## Finding the pressure that gives SiH5CBrN2Cl2 (Pmm2) a chosen mean nearest-neighbour distance

In this part I wanted to find out at which pressure the mean nearest-neighbour distance of SiH5CBrN2Cl2 (Pmm2) reaches 1.4989 Å, within 0.0005 Å. To answer this I ran calculations with rev-vdW-DF2 in VASP 6.6.1. Only 0, 0.5, 1, 1.5 and 2 GPa could be used as settings in my runs.

I began with a run at 0 GPa, which gave 1.5089 Å. The value so far was too high. Since pressure usually brings the atoms closer together, I moved to 0.5 GPa, which gave 1.5062 Å. A straight line through the last two runs reaches the target at about 1.85 GPa. The nearest setting I could use was 2 GPa, and it gave 1.4990 Å. Since this lies within the tolerance, I took it as the final result and stopped.